The Young's modulus of crystals of space group Imma: a search for a given value

Among 12 crystals of space group Imma, a crystal with a Young's modulus of 132 GPa within 7 GPa is sought. The candidates are calculated one after another with PET-OMat-S in UPET. The following table lists the candidates together with their volume per atom, taken from earlier calculations.

| candidate | volume per atom (Å³) |
|---|---|
| Mg4TeSeS2 | 20.81 |
| Li2ZrTi | 20.30 |
| LiAuIr | 17.90 |
| Hf2SiN4 | 11.74 |
| TiTaMo | 16.99 |
| MnFeNi5Pt | 11.87 |
| LaAlRu | 20.19 |
| NaMnFeO4 | 11.60 |
| WSnS4 | 23.71 |
| TiVW | 16.11 |
| AlGaH6 | 12.20 |
| NbCoAg | 15.44 |

For crystals of space group Imma, it is known from earlier results that the Young's modulus is mostly lower where the volume per atom is larger. This relation served as a guide in the search. For Hf2SiN4, the first crystal calculated, the Young's modulus comes out as 236 GPa. The value is too high, and LiAuIr, having a larger volume per atom of 17.90 Å³, is therefore examined. It gives 128 GPa. This crystal meets the target within the tolerance and is thus the one being looked for.